### Finding the right biaxial strain in the (010) plane for a chosen density in Ti3CN2 (Immm)

The goal is a density of 5.04 g/cm³ for Ti3CN2 (Immm), give or take 0.02 g/cm³. The question is what biaxial strain in the (010) plane gets there. We use r2SCAN calculations in VASP to find out. Runs were possible at a fixed set of settings only. These were -2.4, -1.2, 0, +1.2 and +2.4 %.

A first calculation at 0 % gives 5.22 g/cm³.

The current value is too high. Here the physics helps, since stretching a crystal usually lowers its density. The next setting is therefore +2.4 %. It gives 5.03 g/cm³. The value is within the tolerance. No further runs are needed.